Choosing the biaxial strain in the (11-20) plane that gives GaAlN2 (P3m1) a target volume per atom

The task in this exercise is to find the biaxial strain in the (11-20) plane that brings the volume per atom of GaAlN2 (P3m1) to 11.27 Å³, to within 0.02 Å³, using PBE+D3 as implemented in CP2K. Calculations are available only at the following settings: -1, 0, +1 and +2 %.

We begin at 0 % and obtain 11.10 Å³. So far the result is too low. We know that stretching a crystal usually gives it more volume. Following that, the next run uses +1 % and yields 11.26 Å³. This is within the tolerance, so the search ends.